### AlInAs2 (R3m): the strain along [0001] under uniaxial stress that gives a chosen minimum direct gap

At which strain along [0001] under uniaxial stress does the minimum direct gap of AlInAs2 (R3m) come to 0.606 eV? The tolerance is 0.010 eV. Runs are done with PBEsol in Quantum ESPRESSO. The choice is limited to -3.6, -2.4, -1.2 and 0 %. Runs at other settings are not possible.

The first run is at -1.2 %. It gives 0.475 eV.

This is too low. One run does not show which way to go, so a second run is made at -3.6 %. It gives 0.605 eV.

This is close enough. The search is complete after two runs.